Finding the strain along [001] under uniaxial stress that gives TiSi (Cmmm) a chosen volume per atom

This section describes a search for the strain along [001] under uniaxial stress that brings the volume per atom of TiSi (Cmmm) to 14.02 Å³, within a tolerance of 0.01 Å³. All runs used PBEsol in VASP 6.6.1. Only the settings -3.6, -2.4, -1.2 and 0 % are accessible in these calculations.

The search begins at 0 %, with a result of 14.12 Å³. At this point the value is too high. It is known that stretching a crystal usually gives it more volume. Following this, we chose -2.4 %, which gives 14.05 Å³.

The linear estimate based on the last two runs is about -3.4 %. At -3.6 %, the nearest setting available, the result is 14.02 Å³. The result falls within the tolerance, which completes the search after three runs.